My goal was a mean nearest-neighbour distance of 2.672 Å for GaInSb2 (P-4m2), within 0.001 Å, by adjusting the biaxial strain in the (001) plane. I did the calculations in GPAW at the LDA level. Of all the settings, only -1, -0.5, 0, +0.5 and +1 % are open to me for runs.

I started at -0.5 % and got 2.668 Å.

The last result was too low, and since stretching a crystal usually moves its atoms apart, 0 % was the sensible next setting. That run gave 2.672 Å. That falls within the tolerance, so I did not need further runs. It took two runs in all.